# Adjustment of pressure to obtain a prescribed density for MgZnBrN (R3m)

This section describes a search for the pressure that brings the density of MgZnBrN (R3m) to 5.164 g/cm³, with a tolerance of 0.005 g/cm³. All runs use r2SCAN+rVV10 in VASP 6.6.1. Only the settings 0, 0.5, 1 and 1.5 GPa are available for runs.

The initial setting is 0 GPa, for which the calculation gives 5.128 g/cm³. The next setting is 1 GPa, since the value so far is too low and pressure raises the density. The run with 1 GPa returns 5.197 g/cm³.

A linear estimate places the target at about 0.52 GPa. Since 0.5 GPa is the nearest setting available, the next run is made there, with a result of 5.162 g/cm³. This is within the tolerance around the target of 5.164 g/cm³, and the search is ended after three runs.

For reference, all runs are tabulated below in order of execution.

| pressure (GPa) | density (g/cm³) |
|---|---|
| 0 | 5.128 |
| 1 | 5.197 |
| 0.5 | 5.162 |